**Selecting from crystals that contain lutetium by band gap**

Among 13 crystals that contain lutetium, one with a band gap of 1.62 eV, within 0.10 eV, is sought. Candidates are calculated one at a time with PBE+D3(BJ) in VASP.

Known values of formation energy from earlier calculations:

```
candidate          formation energy (eV/atom)
LuTe (WC type)                          -1.17
LuScI2O2 (P4mm)                         -2.83
LuNbSe6 (Pm)                            -0.86
LuNbS6 (Pm)                             -1.14
LuAlO3 (P3m1)                           -3.20
LuS (rock salt)                         -2.07
LuCuH2F2 (R3m)                          -1.44
Lu2Bi2AsCl (P3m1)                       -0.65
LiLuH2F2 (R3m)                          -2.00
LuVAs2Cl2 (Pm)                          -0.87
LuVS6 (Pm)                              -0.99
LuTaCl8 (P2)                            -1.76
LuCuCl2F2 (P4mm)                        -2.33
```

For crystals that contain lutetium, earlier results link a higher formation energy to lower values of band gap in most cases, which guides the choice of candidate. The first result, for LiLuH2F2, is 3.97 eV. This is more than the target, which points toward a higher formation energy. Lu2Bi2AsCl, with -0.65 eV/atom, gives 0.00 eV. A straight line through the last two results puts the target at a formation energy of about -1.20 eV/atom. Of the crystals left, LuTe comes nearest (-1.17 eV/atom), and it gives 0.00 eV. That is too low, so a crystal with a lower formation energy comes next: LuTaCl8, with -1.76 eV/atom. It gives 1.91 eV. The last two results, joined by a straight line, suggest a formation energy of about -1.67 eV/atom. Among the rest, LuCuH2F2 (-1.44 eV/atom) is nearest. It gives 1.31 eV. Of all five runs, the one closest to the goal was that of LuTaCl8, at 1.91 eV. By the results so far and the guiding rule, the crystal sought should have a formation energy between -1.76 eV/atom and -1.44 eV/atom, yet no candidate still untried lies there, and the search ends.